Calculations with MACE-MPA-0 in MACE 0.3.16 are used to find which of 12 crystals of space group R32 that contain oxygen has a density of 5.82 g/cm³, within 0.08 g/cm³. They are made for one candidate at a time.

The table below gives the mean atomic mass of each candidate, which is known beforehand.

| candidate | mean atomic mass (u) |
|---|---|
| AlGa3O6 | 33.2 |
| MgGeO3 | 29.0 |
| SrZrAl2O6 | 32.9 |
| SrHfAl2O6 | 41.6 |
| CaTiRu2O6 | 38.6 |
| ScAlO3 | 24.0 |
| SrSc2NbO6 | 36.6 |
| SrTiAl2O6 | 28.5 |
| LaLu2YO6 | 67.4 |
| SrSc2PbO6 | 48.1 |
| LaSc2BiO6 | 53.4 |
| MgAl2SnO6 | 29.3 |

Within crystals of space group R32 that contain oxygen, earlier results show a higher mean atomic mass mostly paired with a higher density, and this is what guides the choice here.

Starting with ScAlO3, we find a density of 3.86 g/cm³. To bring the value up, we move to a higher mean atomic mass and take SrHfAl2O6, at 41.6 u. The calculation gives 6.58 g/cm³. A straight line through the last two results puts the target at a mean atomic mass of about 36.7 u. Of the remaining candidates, SrSc2NbO6 comes nearest, at 36.6 u, and it gives 4.65 g/cm³. Joining the last two results by a straight line, we expect the target at a mean atomic mass of about 39.6 u. Among those left, CaTiRu2O6 (38.6 u) is nearest and gives 5.80 g/cm³. Its result lies within the tolerance of the target, so this is the crystal sought, found after four runs.